Our target is an effective electron mass of 0.4 mₑ, with a tolerance of 0.1 mₑ. The candidates are 9 crystals that contain thorium. We compute their effective electron masses one by one with PBEsol in the unnamed plane-wave code.

Earlier calculations give the band gap of each candidate. The table below lists these values.

| candidate | band gap (eV) |
|---|---|
| Th4Se3SO4 (I4mm) | 0.7 |
| ThCs2F6 (P-62m) | 6.4 |
| ThCuAgS3 (Cmcm) | 1.6 |
| ThO2 (fluorite) | 4.4 |
| ThGeO4 (I4_1/a) | 4.1 |
| ThPtSn (half-Heusler) | 0.7 |
| Th2BrN2Cl (P4mm) | 2.3 |
| ThTi2O6 (C2/c) | 3.2 |
| ThRbCuS3 (Cmcm) | 1.9 |

For crystals that contain thorium, earlier results link the band gap to the effective electron mass. A larger band gap mostly comes with a larger effective electron mass. The search follows this trend.

The first candidate is ThO2. Its effective electron mass comes out as 1.5 mₑ. This is too high. So we choose a crystal with a smaller band gap: ThCuAgS3, with 1.6 eV. It gives 1.0 mₑ. That value is too high. A smaller band gap should help, so we try Th4Se3SO4 (0.7 eV). The result is 0.5 mₑ. The result agrees with the target 0.4 mₑ within the tolerance. The search ends with this crystal after three runs.